Which of 9 films with (001) faces attains an electron affinity of 2.328 eV, within a tolerance of 0.100 eV? Candidates are calculated in turn, at the PBEsol level in VASP. For each candidate the band gap has been computed before, and the results are set out here.

| candidate | crystal structure | film | band gap (eV) |
|---|---|---|---|
| SrS(001) | rock salt | 17.9 Å | 2.3 |
| GeO2(001) | Pbcn | 7.2 Å | 2.0 |
| MgS(001) | – | 10 Å, Mg at the surface | 2.9 |
| CsSrBr3(001) | Pnma | 16.2 Å | 4.2 |
| WPbS4(001) | I4_1/a | 15.5 Å | 0.8 |
| SiGeO4(001) | P-42_1m | 16.8 Å | 1.0 |
| NbGaO4(001) | P2/c | 4.9 Å | 2.6 |
| MgGeO2(001) | Pnma | 10.1 Å | 1.8 |
| AlGaSi2O7(001) | – | 9 Å, Ga at the surface | 4.0 |

Among films with (001) faces, a larger band gap has generally gone together with a smaller electron affinity in earlier results. The search makes use of this.

We begin with MgS(001), which gives 2.692 eV. This is too high, so a crystal with a larger band gap is taken next: AlGaSi2O7(001), whose band gap is 4.0 eV. It gives 2.772 eV. Against expectation, AlGaSi2O7(001) lies further from the target than before, which shows that the band gap alone does not decide the outcome. We proceed with the search. Being too high, the result points towards a larger band gap. The choice falls on CsSrBr3(001) (4.2 eV), which gives 2.361 eV. The result agrees with the target of 2.328 eV to within the tolerance, so this crystal is the one required.